# Finding a wanted volume per atom among crystals that contain phosphorus

We search 14 crystals that contain phosphorus for one with a volume per atom of 18.38 Å³, within 0.60 Å³. Each candidate is calculated in turn with LAK in VASP 6.6.1. The mean atomic mass is already known for every candidate and is listed below.

<table>
<tr><th>candidate</th><th>mean atomic mass (u)</th></tr>
<tr><td>Ru4AsP (P4mm)</td><td>85.0</td></tr>
<tr><td>In4SbAs2P (P-42m)</td><td>95.2</td></tr>
<tr><td>Ga5As4P (I-4m2)</td><td>67.9</td></tr>
<tr><td>In4As3P (P-43m)</td><td>89.4</td></tr>
<tr><td>Al2InAsP2 (P3m1)</td><td>50.9</td></tr>
<tr><td>Ga4SbP3 (Amm2)</td><td>61.7</td></tr>
<tr><td>MgBe2P2 (P-3m1)</td><td>20.9</td></tr>
<tr><td>AlInP2 (Pmn2_1)</td><td>50.9</td></tr>
<tr><td>GaInP2 (P3m1)</td><td>61.6</td></tr>
<tr><td>Al2GaInP4 (Pm)</td><td>45.3</td></tr>
<tr><td>GaIn3As2P2 (Pmm2)</td><td>78.2</td></tr>
<tr><td>AlIn3P4 (Pm)</td><td>61.9</td></tr>
<tr><td>Ga2BP3 (I-4m2)</td><td>40.5</td></tr>
<tr><td>Ga2AsP (P-4m2)</td><td>61.3</td></tr>
</table>

Earlier work on crystals that contain phosphorus shows that their volumes per atom mostly grow with their mean atomic masses, so the mean atomic mass of a candidate is a fair guide to its volume per atom. The search begins with AlIn3P4. Its calculated volume per atom is 25.10 Å³. This is too high, so we go to a crystal with a lower mean atomic mass: Ga2BP3, whose mean atomic mass is 40.5 u. It gives 17.71 Å³. A linear estimate from the last two results places the target near a mean atomic mass of 42.4 u. The closest remaining candidate is Al2GaInP4, with 45.3 u. It gives 22.21 Å³. We did not find the crystal we were looking for. The results and the guiding rule narrow the mean atomic mass down to the range from 40.5 u to 45.3 u, yet no untried candidate on our list sits inside it. Of everything computed, Ga2BP3's value of 17.71 Å³ came closest.